# Pressure as a control on the mean nearest-neighbour distance of TiPbSO2 (Amm2)

We ask at which pressure the mean nearest-neighbour distance of TiPbSO2 (Amm2) reaches 2.123 Å, within 0.001 Å, and answer this with PBE calculations in VASP. It should be kept in mind that the calculations were restricted to 0, 4, 8 and 12 GPa.

The first run, at 0 GPa, gives 2.131 Å. The current value is too high, and the physics offers a clear guide here: pressure usually brings the atoms closer together. Following this, the search turns to 8 GPa, where the value is 2.115 Å. A straight line through the last two runs reaches the target at about 4.0 GPa. The nearest available setting is 4 GPa, which gives 2.123 Å. This meets the target of 2.123 Å within the tolerance, which concludes the search after three runs.